The question here is what strain along [0001] under uniaxial stress brings the band gap of LuZnAgP2 (P3m1) to 0.352 eV, to within 0.005 eV. Calculations with AM05 in ABINIT answer it. Before these calculations, the structures had been relaxed with PBEsol. The settings we could run are -1, 0, +1 and +2 %. Nothing in between was computed.

Starting point -1 %, result 0.244 eV. The value from the first run is too low, and that run used the end setting of the range. So the only settings worth trying are on the opposite side. With +1 % the result is 0.334 eV. Still short of the target in the right direction, so I continued to +2 % and got 0.353 eV. Close enough to the target of 0.352 eV. Done after three runs.